Searching films with (11-20) faces for a target ionisation energy

The task is to find, among 10 films with (11-20) faces, a crystal whose ionisation energy is 5.54 eV within 0.10 eV. Each candidate is calculated in turn with HSE06@PBE, using GPAW. The geometries are those obtained by relaxing each crystal with PBEsol. Earlier calculations give the band gap of each candidate:

```
candidate         crystal structure                    film  band gap (eV)
Al2InAs3(11-20)                P3m1                   8.2 Å          1.764
Cd4SbPCl2(11-20)                  –  9 Å, Sb at the surface          1.461
SiGe2(11-20)                   P3m1         5.9 Å, H-capped          2.138
AlN(11-20)                 wurtzite                   9.4 Å          4.301
MgZnHgS3(11-20)                P3m1                   6.0 Å          2.991
BaTlSiH(11-20)                 P3m1                   4.5 Å          0.629
KLuF4(11-20)                   R-3m                   3.9 Å          8.780
LaAgF4(11-20)                  R-3m                   4.1 Å          5.462
MgSiN2(11-20)                   R3m                   4.6 Å          2.569
MgZnSe2(11-20)                  R3m                   4.1 Å          3.682
```

Among films with (11-20) faces, a larger band gap mostly goes with a higher ionisation energy, as earlier results show. The search uses this to pick candidates. The first candidate is KLuF4(11-20), with an ionisation energy of 9.89 eV. This is too high, so the next candidate has a smaller band gap: MgSiN2(11-20), at 2.569 eV. It gives 5.95 eV. Linear estimate for the band gap: about 1.923 eV. The nearest remaining candidate, Al2InAs3(11-20) at 1.764 eV, gives 5.60 eV. This crystal is the one sought, and the search ends.